The question considered here is which biaxial strain in the (001) plane brings the in-plane stress of Si2GeN4 (Pm) to -6.4 GPa, to within 0.6 GPa. It is answered by calculations in tblite with GFN1-xTB. Runs were possible at -2, -1, +1 and +2 % only, and the discussion below is confined to these settings.

The search begins at -1 %, where the result is -3.1 GPa. At -2 %, the calculation gives -6.4 GPa. This setting was selected because the preceding value was too high and because more stretching needs more tensile stress. As this value is within the tolerance of the target, the search is concluded, having required two runs in total.